### Determination of the biaxial strain in the (0001) plane that gives Mg2HfGeO6 (R3) a prescribed density

This entry determines the biaxial strain in the (0001) plane at which Mg2HfGeO6 (R3) attains a density of 5.999 g/cm³, within a tolerance of 0.009 g/cm³. The calculations use PET-OMat-S+D3(BJ) and were run in UPET 0.3.1. The available settings are restricted to 0, +0.75, +1.5 and +2.25 %, and no intermediate values can be computed.

Starting at +0.75 %, one obtains 6.115 g/cm³. The next run uses +2.25 % and gives 5.998 g/cm³. This setting was chosen because the value so far was too high, and stretching a crystal usually lowers its density. This value lies within the tolerance, so no further runs are needed.